### Finding the share of As replaced by Te that gives Al6SbAs4P (C222) the wanted maximum gap near the Fermi level

Goal: find the share of As replaced by Te at which Al6SbAs4P (C222) has a maximum gap near the Fermi level of 1.559 eV, give or take 0.020 eV. Method: r2SCAN in GPAW. Calculations were possible at 0, 6.25, 12.5 and 25 %, and at no other settings.

Starting at 12.5 % gives 1.368 eV. Below target. To see which way to go, the next run is at 6.25 %, with 1.486 eV. The last two runs, joined by a straight line, hit the target at roughly 2.4 %. 0 % is the nearest setting I can use, and it gives 1.547 eV. This one is inside the tolerance, and the search ends with three runs.